Screening crystals of space group P3m1 that contain phosphorus for a wanted shear modulus

Using MACE with MACE-MPA-0, candidates among 10 crystals of space group P3m1 that contain phosphorus are calculated one by one until one has a shear modulus of 38 GPa, within 1 GPa.

From previous calculations, the mean nearest-neighbour distance of each candidate is listed below.

\begin{tabular}{lr}
\hline
candidate & mean nearest-neighbour distance (Å) \\
\hline
GaIn2P3 & 2.49 \\
HgSiPN & 2.01 \\
Al6Sb2As3P & 2.64 \\
GaBPN & 1.80 \\
Al3Ga3AsP5 & 2.39 \\
Ga3As2P & 2.43 \\
Al6As5P & 2.46 \\
AlGa3In4P8 & 2.44 \\
Al3PN2 & 1.97 \\
AlIn2P3 & 2.48 \\
\hline
\end{tabular}

Among crystals of space group P3m1 that contain phosphorus, a larger mean nearest-neighbour distance mostly goes with a lower shear modulus, according to earlier results. The choice follows this.

Starting with AlGa3In4P8, the shear modulus comes out at 34 GPa. The result is below target. Next comes Al3Ga3AsP5, whose mean nearest-neighbour distance is smaller at 2.39 Å, and it gives 42 GPa. To bring the value down, Ga3As2P is chosen (mean nearest-neighbour distance 2.43 Å, larger). Result: 38 GPa. That matches. Search done after three runs.